Crystals of space group Cmmm screened for a target maximum zone-centre phonon frequency without LO shift

The question addressed here is which of 12 crystals of space group Cmmm reaches a maximum zone-centre phonon frequency without LO shift of 214.8 cm⁻¹, with a tolerance of 20.0 cm⁻¹. It is answered by calculating the maximum zone-centre phonon frequency without LO shift with MACE-MPA-0 in MACE 0.3.16, candidate by candidate. The values of the mean atomic mass, known beforehand for all candidates, are given in the table below.

| candidate | mean atomic mass (u) |
|---|---|
| TaSnS4 | 71.32 |
| Hf4CN | 123.33 |
| VW3Si8 | 68.93 |
| NbW3Si8 | 72.43 |
| TaSeO | 91.97 |
| YGa3N4 | 44.26 |
| V3WO8 | 38.72 |
| WMo | 139.90 |
| TiTeO4 | 39.91 |
| HfTiS2O2 | 53.75 |
| MgNiF4 | 26.50 |
| Fe2Ni3Pt3 | 109.13 |

Among crystals of space group Cmmm, earlier results indicate that a higher mean atomic mass mostly goes with a lower maximum zone-centre phonon frequency without LO shift. The choice of candidates follows this trend. Calculated first, Hf4CN gives a maximum zone-centre phonon frequency without LO shift of 482.7 cm⁻¹. With the value too high, WMo is chosen next for its higher mean atomic mass of 139.90 u. The calculation returns 229.2 cm⁻¹. The deviation from the target is within the tolerance, which identifies this crystal as the one sought.